Which value of the pressure gives HfVO4 (P4/mmm) the wanted lattice parameter c

This section finds the pressure that gives HfVO4 (P4/mmm) a lattice parameter c of 4.8050 Å, within 0.0030 Å. All runs used PBEsol as implemented in VASP 6.6.1. Only 0, 3, 6, 9 and 12 GPa are available as settings for the runs.

Starting at 0 GPa, we obtain 4.8542 Å. It is known that pressure usually shortens the lattice parameters. The result so far was too high, so the next setting was 6 GPa. This gave 4.8208 Å.

A straight line through the last two runs points to about 8.8 GPa. The run at 9 GPa, the nearest setting, gives 4.8051 Å. This is within the tolerance, and the search ends.